Identification of a crystal with a prescribed density of states near the Fermi level among crystals of space group Pmmn that contain nickel

Among 8 crystals of space group Pmmn that contain nickel, a crystal with a density of states near the Fermi level of 1.028 states/eV per atom within 0.050 states/eV per atom is sought. The candidates are calculated one after another with PBEsol in Quantum ESPRESSO 7.5. Values of the mean nearest-neighbour distance are available from earlier calculations for all candidates and are collected in the table below.

```
candidate	mean nearest-neighbour distance (Å)
Ni3Ru	2.488
FeNi	2.435
CoNi	2.437
TiNiSi2	2.370
NiPd	2.510
NiPt	2.510
NiSi	2.333
NbNi3	2.496
```

Earlier results indicate that, within crystals of space group Pmmn that contain nickel, the density of states near the Fermi level mostly rises with the mean nearest-neighbour distance: those with a larger mean nearest-neighbour distance have a higher density of states near the Fermi level. The search was directed on this basis. The first candidate is NiSi, for which a density of states near the Fermi level of 0.272 states/eV per atom is obtained. To raise the result, a crystal with a larger mean nearest-neighbour distance is selected: FeNi (2.435 Å). Its calculation yields 0.853 states/eV per atom. The result lies below the target. Accordingly, CoNi, whose mean nearest-neighbour distance of 2.437 Å is larger, is calculated next and gives 1.044 states/eV per atom. This crystal meets the target within the tolerance and is thus the one being looked for.